We want the lattice parameter a of Zn2CdHgS4 (P3m1) to come to 3.9368 Å, give or take 0.0070 Å, by changing the pressure. Each run is a calculation with Stillinger-Weber in LAMMPS. Only the following settings are available for runs: 0, 2, 4, 6 and 8 GPa.

A first calculation at 0 GPa yields 3.9991 Å. At this stage the value is too high. Physics helps with the next step: pressure usually shortens the lattice parameters. We therefore choose 2 GPa, which gives 3.9680 Å. From a straight line through the last two points we estimate 4.0 GPa. The closest setting available is 4 GPa, giving 3.9360 Å. That is within the tolerance, and the search is complete.